Which biaxial strain in the (0001) plane gives TaWTe4 (P-6m2) a volume per atom of 27.294 Å³, within 0.080 Å³? Calculations with rev-vdW-DF2 in VASP will tell us. Before guessing, remember that the setting can only be -1.5, 0, +1.5 and +3 %, because those are the runs we are able to do.

Starting with 0 %, the result is 26.188 Å³.

So far the result is too low. We know that stretching a crystal usually gives it more volume. That points us to +1.5 %, which comes out at 26.729 Å³.

If the change were linear, the target would be at about +3.1 %. Nearest to that is +3 %, and the run there gives 27.277 Å³.

Close enough to 27.294 Å³, and the search ends after three runs.